At which biaxial strain in the (001) plane does the in-plane stress of AlGaBiAs (I2_12_12_1) come to 1.2 GPa, within 0.1 GPa? We answer this with calculations using MACE-MPA-0 in MACE. We restrict the calculations to the settings -2, -1, +1 and +2 %, since the setup admits no others.

At -1 %, the first calculation yields -0.7 GPa.

So far the value is too low. We know that more stretching needs more tensile stress. The next run therefore uses +2 % and returns 1.2 GPa. The target is met at +2 %, with 1.2 GPa. In total we use two runs.